Matching a wanted volume per atom within a set of crystals of two elements

The task is to find, among 17 crystals of two elements, a crystal with a volume per atom of 14.6 Å³, within 0.9 Å³. We calculate the volume per atom for one candidate after another, with PBEsol+D3 in VASP. Below, the candidates are listed with their mean atomic mass, which we know beforehand.

\begin{tabular}{lrr}
\hline
candidate & structure & mean atomic mass (u) \\
\hline
PbTe & rock salt & 167.4 \\
TiSi2 & Fddd & 34.7 \\
BN & R3m & 12.4 \\
ScAl3 & Cu3Au type & 31.5 \\
TaS2 & CdI2 type & 81.7 \\
GaP & zinc blende & 50.3 \\
YSb & rock salt & 105.3 \\
TaN & NiAs type & 97.5 \\
BaS & rock salt & 84.7 \\
Ni2Si & P6\_3/mmc & 48.5 \\
TiC & WC type & 29.9 \\
LaTe & rock salt & 133.3 \\
CaNi2 & cubic Laves & 52.5 \\
Cu2O & Pn-3m & 47.7 \\
Sc2C & antifluorite & 34.0 \\
PtS2 & CdI2 type & 86.4 \\
ScGa3 & Cu3Au type & 63.5 \\
\hline
\end{tabular}

In earlier results for crystals of two elements, crystals whose mean atomic mass is higher mostly have a volume per atom that is larger. This gives us a reasonable order in which to try the candidates. The first candidate is LaTe, and its volume per atom comes out as 32.0 Å³. Since the value is too high, the next candidate should have a lower mean atomic mass. We take Cu2O, with 47.7 u, which gives 12.4 Å³. A linear estimate gives a mean atomic mass of about 57.3 u. Among the remaining candidates, CaNi2 comes closest at 52.5 u. It gives 14.1 Å³. With this, the target of 14.6 Å³ is met, and the search among the crystals ends.